### Search over share of S replaced by Se for the mean nearest-neighbour distance of GaS (single layer)

The question is which share of S replaced by Se brings the mean nearest-neighbour distance of GaS (single layer) to 2.3860 Å, within 0.0060 Å. It is answered with PET-MAD-S 1.6 in UPET. The data set covers 0, 12.5, 62.5, 75 and 100 % and no other settings.

The search begins at 100 %, with a result of 2.4569 Å.

The first run used a setting at one end of the range. Its result was too high. Only settings on one side are left. The next run uses 62.5 % and gives 2.3880 Å.

This matches the target of 2.3860 Å within the tolerance. The search stops after two runs.